I looked for a crystal among 9 crystals of space group Pm with a band gap of 1.862 eV, within 0.080 eV, calculating the band gap for one candidate at a time with TPSS in VASP. Prior to these calculations, the crystal structures were relaxed with PBEsol.

The table below gives the known mean atomic mass for every candidate.

```
candidate,mean atomic mass (u)
TaNbO5,51
Co6NiRu,64
Y3Sc6GaN10,37
BaSrTi2O6,42
Y2Al3Ga3N8,36
TaNb2VO10,41
Fe7Ni3Pt4,96
TiNiSiGe,52
Zr2CoCu,76
```

For crystals of space group Pm, earlier calculations show that the band gap mostly falls as the mean atomic mass rises: a higher mean atomic mass usually comes with a smaller band gap. This guided my choice.

The band gap of Co6NiRu, the first candidate, is 0.000 eV. To raise the result, I turned to Y2Al3Ga3N8, which has a lower mean atomic mass of 36 u. Its result is 2.291 eV. Drawing a straight line through the two most recent results gives a mean atomic mass of roughly 41 u. I therefore calculated TaNb2VO10 (41 u), the nearest candidate left, and obtained 1.814 eV. The search therefore ends here, with this crystal as the one sought.